**Identifying a crystal with a specified longitudinal speed of sound among crystals that contain bromine**

We looked for a longitudinal speed of sound of 3.308 km/s, within 0.090 km/s, among 17 crystals that contain bromine. One candidate at a time was calculated with PBE in VASP 6.6.1.

For all candidates, the mean atomic mass is known in advance, as listed below.

```json
[
  {"candidate": "Cs2Ca2Br5Cl", "structure": "I4/mmm", "mean atomic mass (u)": 78.09},
  {"candidate": "Cs2BrCl", "structure": "P4/mmm", "mean atomic mass (u)": 95.29},
  {"candidate": "CsTlBr3", "structure": "cubic perovskite", "mean atomic mass (u)": 115.40},
  {"candidate": "CsRbTeBr6", "structure": "F-43m", "mean atomic mass (u)": 91.71},
  {"candidate": "Cu3AgBr4", "structure": "P-43m", "mean atomic mass (u)": 77.27},
  {"candidate": "Na4BrCl3", "structure": "Pm-3m", "mean atomic mass (u)": 34.78},
  {"candidate": "TlBr", "structure": "rock salt", "mean atomic mass (u)": 142.14},
  {"candidate": "Na3LiBr2Cl2", "structure": "Cmm2", "mean atomic mass (u)": 38.33},
  {"candidate": "Cs3IBr2", "structure": "P-6m2", "mean atomic mass (u)": 114.24},
  {"candidate": "RbGeBr3", "structure": "cubic perovskite", "mean atomic mass (u)": 79.56},
  {"candidate": "Tl3Br2Cl", "structure": "P-6m2", "mean atomic mass (u)": 134.73},
  {"candidate": "CsCdIBr2", "structure": "P4/mmm", "mean atomic mass (u)": 106.41},
  {"candidate": "KScPBr", "structure": "R3m", "mean atomic mass (u)": 48.73},
  {"candidate": "CsRb3I2Br2", "structure": "I4/mmm", "mean atomic mass (u)": 100.37},
  {"candidate": "RbSnBr3", "structure": "cubic perovskite", "mean atomic mass (u)": 88.78},
  {"candidate": "RbHgBr3", "structure": "cubic perovskite", "mean atomic mass (u)": 105.15},
  {"candidate": "AlCuAsBr", "structure": "I2_12_12_1", "mean atomic mass (u)": 61.34}
]
```

Among crystals that contain bromine, a higher mean atomic mass mostly goes with a lower longitudinal speed of sound, according to earlier results. We use this to guide the search.

The first calculation, for Tl3Br2Cl, gave 1.991 km/s.

Since the value was below the target, we chose a crystal with a lower mean atomic mass. The choice was Cs2Ca2Br5Cl, at 78.09 u, which gave 3.181 km/s.

A straight line through the last two results puts the target at a mean atomic mass of about 72.05 u. Of the remaining candidates, Cu3AgBr4 comes nearest, at 77.27 u, and it gave 3.181 km/s.

The value was too low. The next candidate, KScPBr, has a lower mean atomic mass of 48.73 u, and it gave 4.380 km/s.

The value was too high. The next candidate, AlCuAsBr, has a higher mean atomic mass of 61.34 u, and it gave 3.359 km/s.

It is therefore the crystal that was looked for. The search required five runs.